**Screening of crystals of three elements for a given minimum direct gap**

Among 14 crystals of three elements, we searched for one with a minimum direct gap of 2.81 eV to within 0.08 eV. Each candidate was calculated in turn with revTPSS as implemented in VASP. The crystal structures had been relaxed beforehand with a different method, HSE06. The table below gives the known mean atomic mass for each candidate.

```
candidate  structure  mean atomic mass (u)
CdSn5S6         C2/m                  74.9
Ga3Sb2As5       Imm2                  82.7
ScCuS2          R-3m                  43.2
Sr2MgSb2      Cmc2_1                  88.6
ZnGeO3           R-3                  37.2
Ag2SiSe3      Cmc2_1                  80.1
ZnSnO3        I4/mcm                  46.4
CuBSe2         I-42d                  58.1
CaSnO3        I4/mcm                  41.4
AlCuS2          R-3m                  38.7
YCuS2           R-3m                  54.1
SnPbO3        I4/mcm                  74.8
CdPb5S6         C2/m                 111.7
ZnMoO4          P2/c                  37.6
```

Among crystals of three elements, a higher mean atomic mass mostly goes with a smaller minimum direct gap, according to earlier results. We use this to guide the search. We started with Ag2SiSe3, which gave 1.01 eV. To raise the result, the next candidate needed a lower mean atomic mass. ZnGeO3, with 37.2 u, gave 2.77 eV. It is therefore the crystal that was looked for. The search required two runs.